A crystal with a specified minimum direct gap from among crystals of space group Pm

Calculations with VASP 6.6.1 at the mBJ level were carried out candidate by candidate to find which of 8 crystals of space group Pm has a minimum direct gap of 4.0 eV within 0.1 eV. Prior to these calculations, all structures were relaxed with LDA. The following table lists the mean atomic mass, already known, for each of the candidates.

| candidate | mean atomic mass (u) |
|---|---|
| TaNbO5 | 51 |
| In4SbAs2P | 95 |
| Mg3Cd5O8 | 48 |
| Na2H2SeO | 24 |
| Ge2SiN4 | 33 |
| Cd8Se3S5 | 81 |
| Mg3Zn5O8 | 33 |
| TaVO5 | 45 |

Earlier results for crystals of space group Pm show that those with a higher mean atomic mass mostly have a smaller minimum direct gap. This guides the choice among the candidates.

1. Calculated first, Mg3Cd5O8 has a minimum direct gap of 1.9 eV.
2. Being too low, this led us to a candidate with a lower mean atomic mass, namely Na2H2SeO (24 u), for which the calculation gives 4.0 eV.

Since this lies within the tolerance, this crystal is the one that was looked for, and two runs were needed in all.